Our aim is a mean nearest-neighbour distance of 2.307 Å for CdAuP3 (C2/m), within 0.001 Å, by choosing the biaxial strain in the (010) plane. We find the right setting through PBEsol calculations done with VASP 6.6.1. Keep in mind that runs are possible at -3, -2, -1 and 0 % and at no other settings.

A first run at 0 % gives a value of 2.324 Å. We know that stretching a crystal usually moves its atoms apart. With the current value too high, this points to −2 % as the next setting, and the run there gives 2.307 Å. With this, the target of 2.307 Å is met within the tolerance, and we stop.